For Au8SO3 (P-42m), find the biaxial strain in the (001) plane that gives a minimum direct gap of 0.420 eV, within 0.005 eV. Method PW91, program VASP 6.6.1. Geometries come from an earlier relaxation with PBEsol. Settings other than -1.6, -0.8, 0, +0.8 and +1.6 % cannot be run.

Run 1, at 0 %, gives 0.456 eV. The result is too high. To find the direction, a run at +0.8 % follows: 0.482 eV. The last two points, joined by a straight line, give about -1.11 %. Closest available is -0.8 %, giving 0.422 eV. This is within tolerance, and the search ends after three runs.